## Which of the crystals that contain nickel has the density of states near the Fermi level we want

I looked for a crystal with a density of states near the Fermi level of 0.625 states/eV per atom, within 0.020 states/eV per atom, among 9 crystals that contain nickel, working through them one at a time with SCAN+rVV10 in VASP. I should add that the structures used here had already been relaxed with r2SCAN. I started from the known mean atomic mass of each candidate, listed in the table below.

```
candidate	mean atomic mass (u)
Al2Ni5Pd (I4/mmm)	57
Ni3Sn (I4/mmm)	74
NiAuSn (I4/mmm)	125
Nb2NiPt (P2/m)	110
GaNi5P (P4/mmm)	56
Al2Ni5Pt (I4/mmm)	68
Ni3Si (Cu3Au type)	51
Ni2PtSi4 (R-3m)	61
CaNiGe (P4/nmm)	57
```

In earlier results for crystals that contain nickel, the ones with a higher mean atomic mass mostly have a higher density of states near the Fermi level too, so I picked candidates with that in mind.

The first candidate was Ni2PtSi4, with a density of states near the Fermi level of 0.255 states/eV per atom. The value fell short, so I went on to NiAuSn, whose mean atomic mass of 125 u is higher. It came out at 0.660 states/eV per atom. This was too high, which called for a lower mean atomic mass. I chose Ni3Sn at 74 u, and the result was 0.635 states/eV per atom. That matches 0.625 states/eV per atom, so this crystal is the one the search was after.